Setting the minimum direct gap of Na2TaNbO6 (P4/mmm) by biaxial strain in the (001) plane

This search uses r2SCAN in VASP 6.6.1 to find out at which biaxial strain in the (001) plane the minimum direct gap of Na2TaNbO6 (P4/mmm) comes to 2.53 eV, within 0.01 eV. The structures used here had been relaxed beforehand with a different method, PBE. For this, the options are -3, -2, -1 and 0 %, with nothing outside that list.

We start at 0 %, which gives 2.42 eV. Run one used an extreme setting, and its value was too low. That leaves settings on one side only, and -1 % comes next, giving 2.46 eV. A linear estimate from the last two runs points to about -2.7 %. The closest setting we can use is -3 %, and it gives 2.56 eV. Drawing a straight line through the last two results puts the target near -2.4 %. We run the nearest available setting, -2 %, and get 2.51 eV. None of the available settings works. Results for -3 % and -2 % lie on either side of 2.53 eV, and there is no setting in between. Of the two, -2 % is closer at 2.51 eV, and a straight-line estimate reaches 2.53 eV at about -2.4 %.